**Which strain along [100] under uniaxial stress gives Na2CaIN (P4/mmm) the wanted uniaxial stress**

The uniaxial stress of Na2CaIN (P4/mmm) was to be brought to 0.593 GPa, within 0.100 GPa, by choosing the strain along [100] under uniaxial stress. Each run used PET-OMat-S in UPET 0.3.1. Runs were possible only at -3, -1.5, +1.5 and +3 %.

A first calculation at +3 % returned 1.200 GPa. It is known that more stretching needs more tensile stress. Because the current value was too high, -1.5 % was chosen next. It gave -0.719 GPa. A straight line through the two latest runs gave about +1.6 % for the target, so the next run was at +1.5 %, the closest available. It gave 0.638 GPa. The result fell inside the tolerance, so no further runs were made. The search took three runs.

All runs described above are listed below in the order in which they were made.

\begin{tabular}{lr}
\hline
strain (\%) & uniaxial stress (GPa) \\
\hline
3 & 1.200 \\
-1.5 & -0.719 \\
1.5 & 0.638 \\
\hline
\end{tabular}